### Finding a crystal with a given Young's modulus among crystals that contain calcium

Which of 13 crystals that contain calcium has a Young's modulus of 67 GPa, within 7 GPa? The Young's modulus is calculated for one candidate at a time with MACE-MPA-0 in MACE 0.3.16.

The table below lists the mean nearest-neighbour distance for each candidate. These values come from earlier calculations.

| candidate | structure | mean nearest-neighbour distance (Å) |
|---|---|---|
| CaHfAs2 | R-3m | 2.79 |
| BaCaAl8 | Cmmm | 2.82 |
| CaTi2SnO6 | P4/mmm | 2.11 |
| Ba2CaTa3O9 | P4/mmm | 2.20 |
| CaMgH4 | P2_1/m | 2.04 |
| Ca2GeO4 | Pbam | 2.06 |
| CaHfSi2 | Amm2 | 2.63 |
| Ca2Mg2CdO5 | Immm | 2.22 |
| CaZnTeSe | P3m1 | 2.65 |
| Ca6SiCO2 | Fm-3m | 2.53 |
| CaMgHfGe2 | Cmmm | 2.75 |
| CaIn2SbP | P6_3mc | 2.82 |
| BaSr2Ca15 | C2/m | 3.95 |

Among crystals that contain calcium, a larger mean nearest-neighbour distance mostly goes with a lower Young's modulus, as earlier results show. We use this to choose among the candidates.

1. Starting with CaTi2SnO6, we obtain 238 GPa.
2. This is too high, so the next candidate should have a larger mean nearest-neighbour distance. We take BaCaAl8, whose mean nearest-neighbour distance is 2.82 Å. It gives 68 GPa.

The value is within the tolerance. This crystal is therefore the one sought, and the search ends after two runs.